We want a crystal with a band gap of 1.187 eV, within 0.100 eV, from a list of 15 crystals of four elements. Method: MS2, program: VASP, one candidate per run. Before these calculations, all structures had been relaxed with r2SCAN. The mean atomic mass of each candidate is already known:

| candidate | structure | mean atomic mass (u) |
|---|---|---|
| Ag6SbPS6 | R3 | 70.88 |
| BaSrTi2O6 | P4/mmm | 41.67 |
| Cs2RbBiH6 | Fm-3m | 56.63 |
| Ti2CoRuSb2 | R3m | 83.21 |
| SiGeSn2O8 | I-4 | 38.84 |
| ZrHf2TiO8 | C2/m | 52.01 |
| Sr2NiWO6 | Fm-3m | 51.38 |
| AgAu2PdSn16 | P2 | 125.38 |
| TiTa2Nb2Ru5 | P4/mmm | 110.09 |
| BaZr2SnO6 | Cmcm | 53.45 |
| BeAg2GeS4 | I-42m | 53.20 |
| YTi2AgO6 | I-42m | 38.85 |
| HfTa2NbC4 | Pmm2 | 85.17 |
| HfTi2NiSi4 | Pm | 55.66 |
| MgGeSbAs | Ama2 | 73.40 |

Among crystals of four elements, a higher mean atomic mass mostly goes with a smaller band gap in earlier results. We use that to guide the choice.

The first run is Sr2NiWO6, giving 2.357 eV. Too high, so we chose MgGeSbAs, with a higher mean atomic mass of 73.40 u. It gives 0.000 eV. Drawing a straight line through the two latest points suggests a mean atomic mass near 62.31 u. So next is Cs2RbBiH6 (56.63 u): 2.333 eV. Going by a linear estimate, the target sits at a mean atomic mass of about 64.87 u. We ran Ag6SbPS6 (70.88 u), the closest left, and got 1.167 eV. This one fits 1.187 eV within the tolerance, so the search ends here after four runs.